**Target density of states near the Fermi level of Mn3Sn (P6_3/mmc) and the corresponding pressure**

Calculations with PBEsol in VASP were used to find the pressure at which Mn3Sn (P6_3/mmc) attains a density of states near the Fermi level of 1.16 states/eV per atom, within 0.01 states/eV per atom. Only the values 0, 2, 4 and 6 GPa can be sampled in the calculations.

A first run was made at 2 GPa and gave 1.07 states/eV per atom. As the value was too low and the direction of change was not yet known, a second run was made at 4 GPa. It gave 1.11 states/eV per atom. By a linear estimate, the target is reached at about 6.5 GPa. The run at the nearest setting, 6 GPa, yielded 1.16 states/eV per atom. The target is thus reached at 6 GPa, with 1.16 states/eV per atom.